## ZnGeAs2 (I-42d): finding the biaxial strain in the (110) plane that gives a wanted band gap

We looked for the biaxial strain in the (110) plane at which the band gap of ZnGeAs2 (I-42d) comes to 0.18 eV, allowing a tolerance of 0.01 eV. Each run used PBEsol in VASP. Calculations are available only at the following settings: -1.5, -1, -0.5 and 0 %.

Starting from 0 %, the first result is 0.15 eV. The first run sat at one end of the available settings and its value came out too low. That leaves only the settings on one side, so the next run uses -1 %, which gives 0.21 eV. A straight-line estimate through the last two runs lands at about -0.50 %. Since -0.5 % is the nearest available setting, that was run next, giving 0.18 eV. This is within the tolerance of the target, so the search stops here after three runs.

The table below lists every run described above, in the order in which they were made.

| strain (%) | band gap (eV) |
|---|---|
| 0 | 0.15 |
| -1 | 0.21 |
| -0.5 | 0.18 |